### Target volume per atom for ZrTe2 (CdI2 type): a search over biaxial strain in the (0001) plane

The aim of this search is to find the biaxial strain in the (0001) plane at which the volume per atom of ZrTe2 (CdI2 type) reaches 28.966 Å³, within 0.090 Å³. Each setting is checked by a calculation with PBE+D3(BJ) in GPAW. No runs can be made between the listed settings, which are -2, -1, 0, +1 and +2 %.

At 0 %, the starting point, the result is 28.066 Å³. The value obtained so far is too low. Because stretching a crystal usually gives it more volume, the search moves to +1 %, which gives 28.508 Å³. From the last two points, a linear estimate places the target at roughly +2.0 %. The run at +2 %, the closest setting on offer, returns 28.953 Å³. With this, the target of 28.966 Å³ is met within the tolerance, and no further runs are needed.